# Tuning the volume per atom of GaInAsP (R3m) through the biaxial strain in the (0001) plane

This search concerns GaInAsP (R3m). We want its volume per atom to come to 25.5 Å³, within 0.1 Å³, by choosing the biaxial strain in the (0001) plane. Each setting is calculated with PBE in VASP. Settings in between cannot be run. The allowed settings are -2, -1, 0, +1 and +2 %.

A first run at -1 % gives 24.7 Å³. The result so far is too low. We know that stretching a crystal usually gives it more volume. So the next run uses +1 %. It gives 25.5 Å³. The result agrees with 25.5 Å³ within the tolerance. The search ends after two runs.